This section describes a search: at which biaxial strain in the (100) plane does the density of YBiSeO2 (Cmcm) come to 7.46 g/cm³, within 0.02 g/cm³? The calculations were done with PBEsol, using the unnamed plane-wave code. The choice is limited to -1.2, 0, +1.2 and +2.4 %. Runs at other settings are not possible.

We start at 0 % and obtain 7.72 g/cm³.

The result so far is too high, and stretching a crystal usually lowers its density. On that basis the search continues with +1.2 %, which returns 7.59 g/cm³.

A linear estimate from the last two runs puts the target near +2.4 %. We run at +2.4 %, the closest setting available, and get 7.46 g/cm³.

That is close enough to the target of 7.46 g/cm³, and the search stops after three runs.